We look for a volume per atom of 39.0 Å³, within 1.0 Å³, among 10 crystals of space group I4/mcm. The candidates are calculated one after the other with PBEsol, run in VASP 6.6.1. We start from what is known. The following table lists the mean atomic mass of each candidate.

<table>
<tr><th>candidate</th><th>mean atomic mass (u)</th></tr>
<tr><td>Sr</td><td>87.62</td></tr>
<tr><td>AlAsS3</td><td>39.62</td></tr>
<tr><td>VN2</td><td>26.32</td></tr>
<tr><td>GaSb2</td><td>104.41</td></tr>
<tr><td>Bi</td><td>208.98</td></tr>
<tr><td>Al2Pt</td><td>83.01</td></tr>
<tr><td>CsPbBr3</td><td>115.96</td></tr>
<tr><td>CoSi2</td><td>38.37</td></tr>
<tr><td>SrTiO3</td><td>36.70</td></tr>
<tr><td>CsPb2Br5</td><td>118.35</td></tr>
</table>

We can make use of earlier results for crystals of space group I4/mcm. In those, the mean atomic mass and the volume per atom mostly rise together, so a higher mean atomic mass points to a larger volume per atom. The first candidate is VN2, which gives 7.4 Å³. Too low. To bring the value up, we move to a higher mean atomic mass. The next candidate is CsPb2Br5 with 118.35 u, and it gives 33.5 Å³. We are below the target, so the next crystal should have a higher mean atomic mass. Bi fits, with 208.98 u, and gives 38.4 Å³. The result lies within the tolerance, so we have found the crystal we wanted after three runs.